We looked for the pressure that brings the lattice parameter a of TiAl2Ag (P4/mmm) to 4.1024 Å, with a tolerance of 0.0030 Å, using PBE in VASP. Our choice was restricted to the settings we could actually run, which were 0, 1.5, 3, 4.5 and 6 GPa.

At 0 GPa, the result is 4.1187 Å. So far the value is too high. We know that pressure usually shortens the lattice parameters, so the next step was 1.5 GPa, which gave 4.1015 Å. That is within the tolerance, so the search stops here. If we interpolate between our runs, the value would be exactly 4.1024 Å at roughly 1.42 GPa.